The aim is to find, among 13 crystals of space group Cc, one with a minimum direct gap of 1.095 eV, to within 0.200 eV. The minimum direct gap is calculated with HSE06@PBE in GPAW, one candidate at a time. Before the calculations, the structures were relaxed using PBE. Listed below is the mean atomic mass of each candidate, known beforehand.

```
candidate,mean atomic mass (u)
GeO2,35
Ga3P2N,48
GaIn2N3,57
BiSbS3,85
Au2SiS3,86
Cs3La3Si2I4,115
Ga2Se3,75
SiO2,20
YAlO3,33
Si5GeN8,23
BaLiB3S6,34
AlAgSeS,61
HfAu2S3,111
```

In crystals of space group Cc, as earlier results show, a smaller minimum direct gap mostly accompanies a higher mean atomic mass. The search uses this as a guide.

1. Starting with Au2SiS3, the calculated minimum direct gap is 2.214 eV.
2. The last result is too high, so a crystal with a higher mean atomic mass comes next: HfAu2S3, at 111 u. It gives 3.062 eV.
3. The rule of thumb fails for HfAu2S3, whose result lies further from the target. The mean atomic mass is not the only factor. The search goes on. As the value is above the target, Cs3La3Si2I4 is chosen next for its higher mean atomic mass of 115 u. It yields 1.100 eV.

That matches the target of 1.095 eV within the tolerance, so this is the crystal looked for, found after three runs.